### Crystals of space group Pm: search by lattice parameter a

Problem: which of 12 crystals of space group Pm has a lattice parameter a of 6.76 Å within 0.02 Å? The lattice parameter a is calculated one candidate at a time with Tersoff in LAMMPS.

For every candidate the mean atomic mass is available in advance:

| candidate | mean atomic mass (u) |
|---|---|
| Si7Ge | 33.7 |
| Si13Ge3 | 36.4 |
| SiGe15 | 69.8 |
| Si5Ge3 | 44.8 |
| Si11C | 26.7 |
| Si3Ge | 39.2 |
| Si7C | 26.1 |
| Si11Ge5 | 42.0 |
| Si7Ge9 | 53.1 |
| Si5Ge | 35.5 |
| Si9Ge7 | 47.6 |
| Si3Ge5 | 55.9 |

Rule from earlier results, limited to crystals of space group Pm: a higher mean atomic mass mostly goes with a larger lattice parameter a. This rule guides the choice.

Calculation begins with Si11Ge5, which gives 6.73 Å. The value is below the target, which calls for a higher mean atomic mass. Si5Ge3, at 44.8 u, gives 6.75 Å. This crystal is the one sought, and the search ends after two runs.